### Setting the mean nearest-neighbour distance of Ta3ReS8 (P-6m2) through the choice of biaxial strain in the (0001) plane

The aim is the biaxial strain in the (0001) plane that brings the mean nearest-neighbour distance of Ta3ReS8 (P-6m2) to 2.471 Å, within 0.002 Å. Calculations with r2SCAN+D3(BJ) in VASP answer this. Runs exist for 0, +1.5, +3 and +4.5 % and for no other setting.

Starting at +1.5 %, the result is 2.457 Å.

As stretching a crystal usually moves its atoms apart and the result so far is too low, the search moves to +3 %, giving 2.470 Å. This is within tolerance of the target, and the search ends.